For GaAlN2 (P3m1), the biaxial strain in the (11-20) plane is changed until the maximum zone-centre phonon frequency without LO shift comes to 726 cm⁻¹, within 2 cm⁻¹. Method: PET-MAD-S 1.6. Program: UPET 0.3.1. Runs are available only at -3, -2, -1 and 0 %.

The first run is at 0 %. It gives 712 cm⁻¹. Since the first value was too low and came from an end setting, the search can only move one way. It moves to −1 %, which gives 727 cm⁻¹. This is within the tolerance. The search ends.